A target maximum zone-centre phonon frequency without LO shift among crystals that contain tantalum

This exercise looks for a maximum zone-centre phonon frequency without LO shift of 765.59 cm⁻¹, within 20.00 cm⁻¹, among 12 crystals that contain tantalum. Candidates are run one after the other with r2SCAN in the unnamed code. Earlier calculations give the mean nearest-neighbour distance for every candidate. These values are collected in the following table.

```
candidate           mean nearest-neighbour distance (Å)
Ta3VN4 (P-6m2)                                     2.18
K3Ta2NbO9 (P4/mmm)                                 2.16
Ba2TaAsO6 (Fm-3m)                                  2.20
TiTaW2 (Cmm2)                                      2.73
Ta4NbC5 (P-6m2)                                    2.27
TaMo2N3 (P-62m)                                    2.19
Sr3Ta2O8 (R-3m)                                    1.99
TiTaNb2C4 (I-4m2)                                  2.20
ScTaO4 (C2/c)                                      1.94
TaNb2WC4 (P4/mmm)                                  2.22
Ti3TaGe2 (I4mm)                                    2.63
TaCu2 (P6/mmm)                                     2.50
```

Among crystals that contain tantalum, a larger mean nearest-neighbour distance has mostly gone with a lower maximum zone-centre phonon frequency without LO shift in earlier results. The search uses this to choose candidates.

Starting with TaNb2WC4, we get 605.11 cm⁻¹.

Since the value is below the target, the next choice is Sr3Ta2O8, whose mean nearest-neighbour distance is smaller at 1.99 Å. The result is 902.01 cm⁻¹.

A straight line through the last two results puts the target at a mean nearest-neighbour distance of about 2.10 Å. Of those left, K3Ta2NbO9 comes nearest (2.16 Å), and it gives 835.58 cm⁻¹.

This is too high, so the next candidate has a larger mean nearest-neighbour distance: Ba2TaAsO6, with 2.20 Å. It gives 775.13 cm⁻¹.

The result matches the target of 765.59 cm⁻¹, so this is the crystal sought. The search ends after four runs.